This section determines the strain along [11-20] under uniaxial stress at which Zr4Al2CN (P-3m1) attains a density of 5.485 g/cm³, within 0.007 g/cm³, using PET-OMat-S calculations carried out in UPET. Calculations are available at -4.5, -3, -1.5 and 0 % and at no other settings.

The search opens with a run at -3 %, which gives 5.528 g/cm³.

So far the result is too high. It is known that stretching a crystal usually lowers its density, and this points the search toward -1.5 %. The value there is 5.481 g/cm³. Here the result agrees with the target of 5.485 g/cm³ to within the tolerance, and the search closes after two runs.